## Finding the biaxial strain in the (111) plane at which TaRuPb2O6 (Fm-3m) reaches a target mean nearest-neighbour distance

We determine at what biaxial strain in the (111) plane the mean nearest-neighbour distance of TaRuPb2O6 (Fm-3m) comes to 2.155 Å within a tolerance of 0.001 Å. The calculations are carried out with PET-OMat-S in UPET. The setup permits computations at -3, -2, -1 and 0 %, and no further settings are included in the series.

The search opens with a run at 0 %, which gives 2.174 Å.

As the current result is too high and stretching a crystal usually moves its atoms apart, the search continues on the side this indicates, with -2 %. That run gives 2.156 Å. The target of 2.155 Å is thus met within the tolerance, which concludes the search.